The aim is to find, by calculation with r2SCAN in GPAW, the biaxial strain in the (001) plane for which the density of VRh2Sn (I4/mmm) equals 10.100 g/cm³ within 0.007 g/cm³. Calculations are available at -0.5, 0, +0.5 and +1 % and at no other settings.

The search opens with a run at +1 %, which gives 10.054 g/cm³. The value so far is too low. Since stretching a crystal usually lowers its density, the next setting is +0.5 %, which gives 10.096 g/cm³. The search ends here. At +0.5 % the value is 10.096 g/cm³, close enough to 10.100 g/cm³, and two runs were made in all.